### Picking one of the crystals of space group Imma that contain oxygen by its minimum direct gap

The question was which of 8 crystals of space group Imma that contain oxygen had a minimum direct gap of 1.062 eV, within 0.200 eV. I calculated the minimum direct gap for one candidate at a time with LDA in VASP 6.6.1. Here is the mean atomic mass for each candidate, which was known beforehand.

```
candidate,mean atomic mass (u)
NaAlH2CO5,14
BaPbO3,79
LiAlH2CO5,13
Mg2PtO4,44
MgGe2O4,33
RbVCrO6,32
MgSi2O4,21
MgSn2O4,47
```

Earlier results for crystals of space group Imma that contain oxygen showed that those with a higher mean atomic mass mostly had a smaller minimum direct gap, so I used that to guide the choice.

The first candidate was MgSi2O4, and its minimum direct gap came out as 1.954 eV.

Since the value was too high, I went for RbVCrO6, with a higher mean atomic mass of 32 u. It came out at 0.967 eV.

That matched the target of 1.062 eV within the tolerance, which made this crystal the answer.